## Finding the biaxial strain in the (0001) plane at which NbMo3C2N2 (P3m1) reaches a target density

At what biaxial strain in the (0001) plane is the density of NbMo3C2N2 (P3m1) 8.11 g/cm³, to within 0.02 g/cm³? We find out with PBE calculations in the unnamed plane-wave code. Runs are possible only at 0, +1.2, +2.4 and +3.6 %.

A run at 0 % opens the search with 8.55 g/cm³. The value so far is too high. Since stretching a crystal usually lowers its density, the next run uses +1.2 %. It gives 8.39 g/cm³. A linear estimate places the target at about +3.3 %. Since +3.6 % is the nearest available setting, the next run uses it and gives 8.10 g/cm³. The result is close enough to the target of 8.11 g/cm³. The search stops here.